### Screening crystals of space group Cm for a given maximum zone-centre phonon frequency without LO shift

Here we search 12 crystals of space group Cm for a maximum zone-centre phonon frequency without LO shift of 170 cm⁻¹, allowing 20 cm⁻¹. The calculations use MACE-MPA-0 in MACE and treat one candidate at a time.

Before starting, it helps to recall the bulk modulus of the candidates, known from earlier calculations:

| candidate | bulk modulus (GPa) |
|---|---|
| BaSrSb2O6 | 110.37 |
| MgCu2SiSe3S | 62.03 |
| Y2SiGeO7 | 126.90 |
| Al3In2As4P | 69.90 |
| MnZn5Te4Se2 | 47.45 |
| Si5Ge3C2 | 91.28 |
| ScBSb2 | 42.37 |
| Sc2Ge2Te5 | 30.11 |
| YAl4Ga3N8 | 162.46 |
| LuGa2InO6 | 121.69 |
| YAl2GaO6 | 143.45 |
| Mg2Zn3O5 | 124.35 |

Among crystals of space group Cm, a higher bulk modulus has mostly gone together with a higher maximum zone-centre phonon frequency without LO shift in earlier results. This helps us decide which candidate to try next.

We start the search with BaSrSb2O6 and obtain 602 cm⁻¹.

We are above the target, and a crystal with a lower bulk modulus comes next: Sc2Ge2Te5, at 30.11 GPa. Its result is 181 cm⁻¹.

This crystal is the one we were looking for, so the search ends here.